The question: at which biaxial strain in the (010) plane does the density of TaNbO4 (P2_1/c) reach 8.00 g/cm³, within 0.01 g/cm³? Calculations with r2SCAN in VASP answer it. Runs are available only at -1.5, -1, -0.5 and 0 %.

First run: at 0 %, the result is 7.94 g/cm³.

At this point the value is too low. A known fact helps here: stretching a crystal usually lowers its density. It points the search toward -1 %. The value for -1 % is 8.00 g/cm³.

This meets the target within the tolerance. The search took two runs.